Finding the biaxial strain in the (010) plane that gives Zn2SiGeN4 (Pc) a chosen density

For Zn2SiGeN4 (Pc), I searched for the biaxial strain in the (010) plane that gives a density of 5.58 g/cm³ within 0.02 g/cm³, using calculations with PET-MAD-S 1.6 in UPET. The settings available to me were -3, -1.5, 0, +1.5 and +3 %, and no others.

My first run, at 0 %, gave 5.53 g/cm³.

The value so far was too low. Since stretching a crystal usually lowers its density, I moved to −1.5 %, which gave 5.65 g/cm³.

My search ended without a suitable setting. The target of 5.58 g/cm³ falls between the results of −1.5 % and 0 %, and since these are neighbours, there is nothing in between to try. The closest result is 5.53 g/cm³, for 0 %. Interpolating linearly, I would expect the target at about −0.6 %.